Finding the biaxial strain in the (001) plane that gives CoSi2 (fluorite) the required density

We want the biaxial strain in the (001) plane at which CoSi2 (fluorite) has a density of 4.98 g/cm³, to within 0.01 g/cm³. The runs below use CHGNet 0.3.0 in the chgnet package. Keep in mind that the calculations are available at -1.2, 0, +1.2 and +2.4 % and at no other settings.

We start at 0 %. This gives 4.96 g/cm³. At this point the result is too low. It is known that stretching a crystal usually lowers its density. Following that, the next run uses -1.2 %, and the value there is 4.98 g/cm³. This falls inside the tolerance, so no further runs are needed. In total the search took two runs.